At what biaxial strain in the (0001) plane is the volume per atom of GaIn3Se4 (P3m1) equal to 27.831 Å³, within 0.060 Å³? PET-OMat-S+D3(BJ) calculations in UPET give the answer. The available settings are -3, -2, -1 and 0 %, and no others can be run.

The search starts at 0 %, with a result of 28.206 Å³. -2 % comes next, because stretching a crystal usually gives it more volume and the value so far is too high. It gives 27.423 Å³. A straight line through the two latest runs points to about -1.0 %. The run at -1 %, closest to it, gives 27.821 Å³. This meets the target of 27.831 Å³ within the tolerance, and the search ends after three runs.